**The volume per atom of Ba3SrI4O2 (Cm) as a function of strain along [010] under uniaxial stress**

The question for Ba3SrI4O2 (Cm) is at which strain along [010] under uniaxial stress its volume per atom reaches 35.95 Å³, within 0.03 Å³. We answer it with MACE-MPA-0 calculations in MACE 0.3.16. It is worth keeping in mind that the runs are limited to a fixed set of settings, namely -3.6, -2.4, -1.2 and 0 %.

A first calculation at 0 % yields 36.20 Å³. Our current result is too high. We know from physics that stretching a crystal usually gives it more volume. This points to -1.2 % as the next setting, and the calculation gives 36.01 Å³.

The direction is right, but the target has not been reached. The next run, at -3.6 %, yields 35.76 Å³. The target thus lies between the results at -3.6 % and -1.2 %, so the next run is at -2.4 %, between the two. It gives 35.88 Å³. At this point the target of 35.95 Å³ is bracketed by the neighbouring settings -2.4 % and -1.2 %, yet both results still miss the tolerance. The closest result belongs to -1.2 %, namely 36.01 Å³. If we join the two results by a straight line, it crosses the target at about -1.8 %.